Runs with PBE in GPAW 26.7.0 determine at which pressure the band gap of V2Zn2O7 (C2/m) comes to 1.919 eV, within 0.010 eV. Runs are possible only at the following settings: 0, 1.5, 3 and 6 GPa.

The search starts at 0 GPa, with a result of 2.221 eV. Because the first run, at the end of the range, already came out too high, the search moves to the remaining side and continues with 3 GPa: 1.990 eV. The change was in the right direction but insufficient, so 6 GPa is next: 1.925 eV. This is within the tolerance. The search is complete after three runs.